**Which of the crystals that contain phosphorus has the wanted shear modulus**

Which of 11 crystals that contain phosphorus has a shear modulus of 59.83 GPa, within 3.00 GPa? The shear modulus is calculated for one candidate at a time. The calculations use PET-OMAD-S in UPET.

The table below shows the formation energy for each candidate. These values come from earlier calculations.

\begin{tabular}{lrr}
\hline
candidate & structure & formation energy (eV/atom) \\
\hline
TaAsP & P4/mmm & -0.4498 \\
Al5GaAsP5 & Pmm2 & -0.5145 \\
Ga5In2Sb5P2 & Cm & -0.1278 \\
MoAsP & Cmc2\_1 & -0.4784 \\
Ga4In2SbAs3P2 & P1 & -0.2480 \\
Nb8As7P & P1 & -0.7835 \\
InP & WC type & 0.1368 \\
ScAlGaBP4 & Pm & -0.4075 \\
InPd2P & Pmn2\_1 & -0.5048 \\
AlGaPN & P222\_1 & -0.5305 \\
Cd4P2Se & P-6m2 & -0.0858 \\
\hline
\end{tabular}

Among crystals that contain phosphorus, a higher formation energy mostly goes with a lower shear modulus. Earlier results show this. We use it to pick the next candidate.

The first candidate is Ga4In2SbAs3P2. Its shear modulus comes out at 31.73 GPa. That is too low. So the next crystal should have a lower formation energy. The choice is InPd2P, with a formation energy of -0.5048 eV/atom. It gives 39.35 GPa. This lies below the target. A lower formation energy should help. Nb8As7P is taken next, with a formation energy of -0.7835 eV/atom. The result is 77.38 GPa. The result is above the target. A crystal with a higher formation energy is needed. AlGaPN has a formation energy of -0.5305 eV/atom, and it gives 63.51 GPa. Too high. The next candidate needs a higher formation energy. That is Al5GaAsP5, at -0.5145 eV/atom. Its result is 41.43 GPa. Consider where the search now stands. Judging by the results and the search rule, the wanted formation energy lies between -0.5305 eV/atom and -0.5145 eV/atom. Every candidate still untried falls outside this interval. The best result so far is that of AlGaPN. It reached 63.51 GPa. The search therefore closes without a match.